## Finding the biaxial strain in the (0001) plane that gives WC (WC type) a target mean nearest-neighbour distance

I searched for the biaxial strain in the (0001) plane that gives WC (WC type) a mean nearest-neighbour distance of 2.207 Å, accepting a deviation of 0.002 Å. All runs used PET-OMAD-S with UPET. The available settings are limited to -1.5, 0, +1.5 and +3 %, so the answer has to be taken from among these.

At 0 %, the calculation gives 2.193 Å.

Because stretching a crystal usually moves its atoms apart, and the current value is too low, the appropriate next step is +3 %. The run there gives 2.220 Å.

A straight line through the last two runs reaches the target at about +1.6 %. The nearest available setting is +1.5 %, which gave 2.206 Å.

This meets the target within the tolerance. The search is complete after three runs.